Problem: at which biaxial strain in the (001) plane does the mean nearest-neighbour distance of KNiF3 (cubic perovskite) reach 2.192 Å, to within 0.001 Å? We answer this with PBE calculations in Quantum ESPRESSO 7.5. Keep in mind that calculations are available only at -0.75, 0, +0.75 and +1.5 %, so the answer has to be one of these settings.

The calculation at 0 % comes out at 2.203 Å. So far the result is too high. Recall that stretching a crystal usually moves its atoms apart. Following that, we try −0.75 % next and obtain 2.192 Å. This meets the target of 2.192 Å within the tolerance, so no further runs are needed.